Finding the pressure that gives LiScS2 (R-3m) the wanted lattice parameter a

The goal is a lattice parameter a of 3.666 Å for LiScS2 (R-3m), with a tolerance of 0.006 Å, and the setting we vary is the pressure. Each run is a PET-OMat-S calculation in UPET. We can only run the calculation at a fixed set of settings, namely 0, 2, 4 and 8 GPa.

We start at 0 GPa and get 3.695 Å. The current value is too high. It is known that pressure usually shortens the lattice parameters. Following that, the next setting is 4 GPa, with a result of 3.633 Å. A linear estimate from the last two points puts the target near 1.9 GPa. So we go to 2 GPa, the closest available setting, and get 3.662 Å. This result is within the tolerance, which ends the search.

For reference, here is every run in the order it was made.

```
pressure (GPa),a (Å)
0,3.695
4,3.633
2,3.662
```